## Search among crystals that contain nitrogen for a set static permittivity

Among 10 crystals that contain nitrogen, we look for a static permittivity of 8.94 within 0.70, calculating one candidate after another with PBE in VASP. Earlier calculations give the minimum direct gap of each candidate:

```
candidate    structure  minimum direct gap (eV)
SiGe5N8          F-43m                      1.9
Ba2NF            P-3m1                      1.7
GaN        zinc blende                      1.5
LiNO2             Imm2                      2.3
Sc2AlGaN4           Cm                      1.5
Sc3InN4           Pmm2                      1.4
AlB2N3            Imm2                      3.3
NaNO3              R32                      3.3
BeSiN2           I-42d                      3.6
YAlN2              R3m                      2.4
```

Earlier results for crystals that contain nitrogen show that those with a larger minimum direct gap mostly have a lower static permittivity. This guides the choice of candidates. Starting with Sc3InN4, we obtain 26.65. This is too high, so the next candidate has a larger minimum direct gap: LiNO2, with 2.3 eV. It gives 19.07. A straight line through the last two results puts the target at a minimum direct gap of about 3.5 eV. Of the remaining candidates, BeSiN2 comes nearest (3.6 eV), and it gives 8.67. That meets the target of 8.94 within the tolerance. The search ends here, after three runs.